### Screening crystals of space group P1 for a specified band gap

To find a crystal with a band gap of 3.967 eV, within 0.100 eV, among 14 crystals of space group P1, the candidates are calculated successively with PBEsol in GPAW 26.7.0.

Earlier calculations provide the formation energy for every candidate, as given in the following table.

| candidate | formation energy (eV/atom) |
|---|---|
| ZnCu2SnTe3S | −0.242 |
| Cd2Ge2Bi2AsP | 0.086 |
| AlGa3Te2Se2S2 | −0.590 |
| Ge2SnPbSe2S2 | −0.363 |
| Al3GaTe2Se2S2 | −0.704 |
| Cd4SiGe3As4P4 | −0.093 |
| Si2GeSnO8 | −2.125 |
| Ta4Nb2CN2 | −0.943 |
| Pd4TeSe3S4 | −0.288 |
| TiGe3N4O2 | −0.886 |
| CsAlSiO4 | −2.731 |
| Ba3SrSn4O8 | −2.064 |
| Li6Sb2SeS5 | −0.922 |
| Ga4TeSe2S3 | −0.549 |

Among crystals of space group P1, a higher formation energy has in earlier results mostly gone together with a smaller band gap. The search draws on this tendency. The first calculation, for Pd4TeSe3S4, gives a band gap of 0.000 eV. To raise the result, the search moves to a lower formation energy, selecting CsAlSiO4 (−2.731 eV/atom). The value obtained is 4.029 eV. The result matches the target of 3.967 eV, so this crystal is the one sought.